### Pressure as a route to a target minimum optical phonon frequency in Ni3Cu (Cu3Au type)

Which pressure gives Ni3Cu (Cu3Au type) a minimum optical phonon frequency of 222.2 cm⁻¹, within 0.7 cm⁻¹, is determined here by calculations with PBEsol in the unnamed plane-wave code. Runs could be performed at 0, 2, 4, 6 and 8 GPa and at no other settings.

The search begins at 4 GPa, which gives 215.4 cm⁻¹.

Too low as it stands, the result leaves the direction open, so the next run is placed at 2 GPa. It gives 211.7 cm⁻¹.

A straight line through the last two runs reaches the target at about 7.7 GPa. The nearest available setting is 8 GPa, which gives 222.3 cm⁻¹.

Since this is within the tolerance of the target value, the search was complete after three runs.

Below, each of the runs described in this section is listed in the order in which it was made.

| pressure (GPa) | min. optical phonon at Γ (cm⁻¹) |
|---|---|
| 4 | 215.4 |
| 2 | 211.7 |
| 8 | 222.3 |